## The density of crystals of space group P-6m2: picking a crystal that meets a target

Here is a search problem. Which of these 16 crystals of space group P-6m2 has a density of 2.834 g/cm³ to within 0.400 g/cm³? We answer it with SevenNet at the SevenNet-0 level, one candidate after another.

For every candidate the mean atomic mass is already known. Here it is:

| candidate | mean atomic mass (u) |
|---|---|
| KSrCO3F | 29 |
| RbCaCO3F | 29 |
| Cu5Pt3 | 113 |
| Ag2BC | 60 |
| TaVN2 | 65 |
| Sc4ZnPb | 75 |
| TaCdSe2 | 113 |
| Cu2TeSe | 83 |
| Sc2AgGeN4 | 41 |
| Li2TaNbP2I2 | 75 |
| Cs2TiPCl | 76 |
| MgCuO2 | 30 |
| Ta2CN | 97 |
| La4As2O3 | 84 |
| RbHgCO3F | 52 |
| Ru6WMo | 111 |

This trend holds for crystals of space group P-6m2 in earlier results: a higher mean atomic mass mostly comes with a higher density. It helps us decide which candidate to try.

The first candidate is Li2TaNbP2I2. Its density comes out as 6.329 g/cm³.

Since the result exceeds the target, the next candidate has a lower mean atomic mass. This is RbHgCO3F (52 u), which gives 5.443 g/cm³.

That's above the target. Next is MgCuO2, whose mean atomic mass is lower at 30 u, and it gives 4.409 g/cm³.

Too high a result points to a lower mean atomic mass, and KSrCO3F, at 29 u, is calculated next, yielding 2.925 g/cm³.

This crystal fits the target, and the search is done.